Picking a crystal from the bromine-doped crystals by its substitution energy

Target: a substitution energy of 10.019 eV, within 0.200 eV, among 11 bromine-doped crystals. Calculations are HSE06 in the unnamed code, one candidate per run. The distance to the site's neighbours for every candidate is known from previous runs. Here they are:

\begin{tabular}{lrrr}
\hline
candidate & crystal structure & defect & mean distance to neighbours (Å) \\
\hline
Nb3Se4 & P6\_3/m & Br-doped, cell of 42 atoms & 2.8031 \\
BaTiO3 & R3m & Br-doped, cell of 35 atoms & 2.4882 \\
PdTe & NiAs type & Br-doped, cell of 32 atoms & 2.8993 \\
CdCu2GeS4 & Pmn2\_1 & Br-doped, cell of 32 atoms & 2.6582 \\
CuAsS & Pnma & Br-doped, cell of 24 atoms & 2.6269 \\
ZnCd5Se2S4 & Cm & Br-doped, cell of 24 atoms & 2.8576 \\
CuInS2 & P-4m2 & Br-doped, cell of 32 atoms & 2.8250 \\
BaScCuSe3 & Cmcm & Br-doped, cell of 36 atoms & 2.8235 \\
CdSe & rock salt & Br-doped, cell of 32 atoms & 2.9696 \\
CdGeP2 & I-42d & Br-doped, cell of 32 atoms & 2.8148 \\
AlN & wurtzite & Br-doped, cell of 72 atoms & 2.4493 \\
\hline
\end{tabular}

From what I have seen before for bromine-doped crystals, the substitution energy tends to fall as the distance to the site's neighbours rises. I pick candidates on that basis.

Candidate 1 is Br-doped CuInS2. Result: 1.447 eV. To bring the value up I chose Br-doped AlN, whose distance to the site's neighbours of 2.4493 Å is smaller. Its result is 9.983 eV. This is within tolerance, so the search ends here after two runs.